Using VASP with GAM, we calculate the volume per atom of one candidate at a time until one of the 11 crystals of space group I-42d comes within 0.70 Å³ of 20.47 Å³. For every candidate we already know the mean atomic mass, as the following table shows.

```
candidate	mean atomic mass (u)
BeSiN2	16.28
GeO2	34.88
MgSiN2	20.10
MgSiP2	28.58
NaPN2	20.49
Ga2SiS	49.90
MgPbP2	73.36
SiPbP2	74.31
CO2	14.67
SiSn3	96.05
ZnGeP2	49.99
```

We can use what is known about crystals of space group I-42d. In earlier results, those with a higher mean atomic mass mostly had a larger volume per atom, and we choose the next candidate accordingly.

We begin with CO2, which gives 7.71 Å³. To bring the result up, we pick a crystal with a higher mean atomic mass, namely SiPbP2 at 74.31 u. The calculation gives 23.70 Å³. The result is above the target, so the next candidate should have a lower mean atomic mass. We take MgPbP2, whose mean atomic mass is 73.36 u, and get 26.87 Å³. The result for MgPbP2 moved away from the target, against the rule of thumb. So mean atomic mass is not all that counts, and we carry on with the search. Since we are above the target, we move to a lower mean atomic mass. The candidate is ZnGeP2 (49.99 u), and it gives 20.50 Å³. That is within the tolerance, so this crystal is the one we wanted.